Density of ScAl2InO6 (R3) against biaxial strain in the (11-20) plane, aiming for a target value

For ScAl2InO6 (R3), at which biaxial strain in the (11-20) plane does the density come to 5.063 g/cm³ within 0.010 g/cm³? This is settled by MACE-MPA-0 calculations in MACE 0.3.16. We can run at -2, -1, 0, +1 and +2 % and at no other settings.

The first run, at 0 %, gives 4.993 g/cm³.

-2 % was chosen next because stretching a crystal usually lowers its density and the last value was too low. It comes out at 5.130 g/cm³.

A straight line through the last two runs reaches the target at about -1.0 %. The nearest setting available is -1 %, which gives 5.061 g/cm³.

Inside the tolerance, so no further runs are needed. Three runs in all.